For CuIrWMo (Pmm2), we search for the pressure that brings the lattice parameter c to 4.700 Å. A result within 0.006 Å counts as a match. The method is PET-OMat-S, and the program is UPET 0.3.1. Only the following settings are possible for the runs: 0, 5, 10 and 20 GPa.

The first result, at 0 GPa, is 4.812 Å. The result was too high, so the setting had to change. From physics, pressure usually shortens the lattice parameters. This points to 10 GPa, which gave 4.749 Å. A linear estimate from the last two runs gives about 17.8 GPa. The closest setting we have is 20 GPa. The run there gives 4.700 Å. So the target of 4.700 Å is met within the tolerance. It took three runs.